# A survey of nitrogen interstitials in crystals that contain carbon in search of a wanted defect formation energy

Which of 10 nitrogen interstitials in crystals that contain carbon has a defect formation energy of 2.365 eV, within 0.200 eV? We answer this by calculating candidates one by one with PBEsol in the unnamed code.

We begin from the maximum shift of a host atom of each candidate, known from earlier calculations and shown in the table below.

| candidate | crystal structure | defect | max. shift of a host atom (Å) |
|---|---|---|---|
| Zr4CN3 | C2/m | N interstitial, cell of 33 atoms | 0.6 |
| NbVC2 | R-3m | N interstitial, cell of 29 atoms | 1.5 |
| Nb4CN2 | I-4m2 | N interstitial, cell of 36 atoms | 0.0 |
| Nb4C3 | R-3m | N interstitial, cell of 29 atoms | 0.0 |
| BC2N | P222_1 | N interstitial, −0.8% biaxial strain in the (010) plane, cell of 65 atoms | 0.6 |
| Zr2CN | Pmmm | N interstitial, +3% biaxial strain in the (100) plane, cell of 33 atoms | 0.6 |
| ZrHfCN | P4/mmm | N interstitial, cell of 33 atoms | 0.2 |
| Ta4Nb4CN3 | P3m1 | N interstitial, cell of 49 atoms | 0.1 |
| NbW2CN2 | C2 | N interstitial, cell of 25 atoms | 0.6 |
| Zr3HfCN3 | Amm2 | N interstitial, cell of 33 atoms | 0.2 |

In earlier results for nitrogen interstitials in crystals that contain carbon, the maximum shift of a host atom and the defect formation energy mostly rise together, those with a larger maximum shift of a host atom having a higher defect formation energy. We follow this trend in choosing.

A first calculation for the N interstitial in Ta4Nb4CN3 yields a defect formation energy of -1.620 eV. The value lies below the target, so the next candidate should have a larger maximum shift of a host atom. We choose the N interstitial in Zr4CN3 (0.6 Å) and obtain 1.998 eV. Being below the target, this points to a larger maximum shift of a host atom, so we try the N interstitial in NbVC2 at 1.5 Å. It yields 2.291 eV. That settles the search: this crystal is the one that was looked for.